To find the strain along [010] under uniaxial stress for which the uniaxial stress of Cs2Tl2Br3Cl3 (Fmm2) is −0.301 GPa (within 0.050 GPa), I ran a series of r2SCAN calculations in VASP. Only -1.6, -0.8, +0.8 and +1.6 % can be used as settings.

Starting at −1.6 %, I obtain −0.577 GPa.

I found the value to be too low. As more stretching needs more tensile stress, the next setting to try was −0.8 %, and it gave −0.279 GPa. This meets the target: at −0.8 %, the value is −0.279 GPa.